Our aim is a maximum zone-centre vibration frequency of 1033.72 cm⁻¹ for MgGeN2 (P3m1), within 8.00 cm⁻¹, by choosing the share of Ge replaced by Si. We find the right setting through PET-OMAD-S calculations done with UPET 0.3.1. Only the following settings can be computed: 0, 33.3, 66.7 and 100 %.

A first run at 0 % gives a value of 814.28 cm⁻¹.

Since the first run sat at an extreme setting and gave too low a value, only one direction is left to search. The next run used 33.3 %. It gave 990.76 cm⁻¹.

Since the last step went the right way without going far enough, we take 100 %, further along. It yields 1029.75 cm⁻¹.

Since this falls within the tolerance, the search ends after three runs.